Runs with r2SCAN in VASP 6.6.1 are used to find the biaxial strain in the (001) plane at which the volume per atom of Zr2Ta3NbN3 (Cm) equals 14.19 Å³ within 0.01 Å³. Calculations are available only at the following settings: 0, +0.5, +1 and +1.5 %.

The first run, at +1 %, gives 14.28 Å³. The value so far is too high. Since stretching a crystal usually gives it more volume, the next run moves to +0.5 %, which gives 14.19 Å³. With this value inside the tolerance, no further runs are needed.